Looking through crystals that contain molybdenum for a wanted volume per atom

Search over 11 crystals that contain molybdenum for a volume per atom of 13.507 Å³, to within 0.200 Å³. Calculations: SevenNet-0 in SevenNet 0.13.0, one crystal at a time.

Each candidate's mean atomic mass, known beforehand, is listed below.

```
candidate   structure  mean atomic mass (u)
CoNiMoSi6        P3m1                 42.45
W2Mo4Si3C3       P321                 72.65
NiMo          WC type                 77.32
TaMoCN            R3m                 75.73
TiNiWMo         F-43m                 96.59
NbMoSiC         P-6m2                 57.24
NbMo2            Fmmm                 94.94
NbMo2CN2         P3m1                 54.14
TaWMoP3            R3                 92.28
TiCo6Mo        P4/mmm                 62.18
ZrHfMo4N6       P-3m1                 61.46
```

Within crystals that contain molybdenum, earlier results suggest that a higher mean atomic mass mostly means a larger volume per atom. Candidates picked with that in mind. Run 1: NbMo2, with a volume per atom of 16.701 Å³. Result above target. Next candidate ZrHfMo4N6, whose mean atomic mass of 61.46 u is lower. It gives 10.760 Å³. A straight line through the last two results puts the target at a mean atomic mass of about 76.94 u. Nearest of those left is NiMo, at 77.32 u, and it gives 13.391 Å³. This crystal meets the target of 13.507 Å³. Search ended after three runs.